**Finding the strain along [001] under uniaxial stress that gives ZrHf3O8 (I-42m) a chosen mean nearest-neighbour distance**

Calculations with PBEsol in GPAW determine the strain along [001] under uniaxial stress that brings the mean nearest-neighbour distance of ZrHf3O8 (I-42m) to 2.062 Å within 0.001 Å. Runs are possible only at 0, +1, +2 and +3 %.

The first run, at 0 %, gives 2.070 Å.

+2 % is tried next, as the first run, made at the outermost setting, came out too high and left settings on one side only. Result: 2.062 Å.

That matches 2.062 Å within tolerance, and the search stops here, after two runs.